At which strain along [100] under uniaxial stress does the minimum direct gap of MgZnO2 (C2/m) come to 2.48 eV, within 0.01 eV? This is determined here by calculations with PBEsol, carried out in Quantum ESPRESSO 7.5. Runs can be performed at -3.6, -2.4, -1.2 and 0 %, and at no settings in between.

At -2.4 %, the first calculation gives a value of 2.46 eV. The result falls short of the target, and one run is not enough to tell which way to go. At 0 %, the second run yields 2.40 eV.

A linear estimate from the last two results places the target near -3.2 %, so the next run is at -3.6 %, the closest available setting. It yields 2.48 eV. This is within the tolerance of the target, so the search ends here.